## Finding the share of O replaced by S at which SrSnO3 (Imma) reaches a target gap between filled and empty levels

For SrSnO3 (Imma), the aim is to find the share of O replaced by S at which the gap between filled and empty levels comes to 2.22 eV, within 0.07 eV, using HSE06 calculations in the unnamed plane-wave code. Only the settings 0, 2.78, 4.17 and 16.67 % were available for the runs.

The first run, at 0 %, gives 3.53 eV. A value that is too high at an end of the range leaves just one direction to go. So the search moves to 2.78 %. This run gives 3.00 eV. Drawing a straight line through the last two results puts the target at about 6.9 %, so the next run is at 4.17 %, the nearest setting available. It gives 2.96 eV. Although the last step moved toward the target, it fell short, and 16.67 % is tried next, giving 2.18 eV. Since this result is close enough to the target of 2.22 eV, the search ends.

Gathered here, in order of execution, are all the runs discussed in the preceding paragraphs.

```
share replaced (%)	gap between filled and empty levels (eV)
0	3.53
2.78	3.00
4.17	2.96
16.67	2.18
```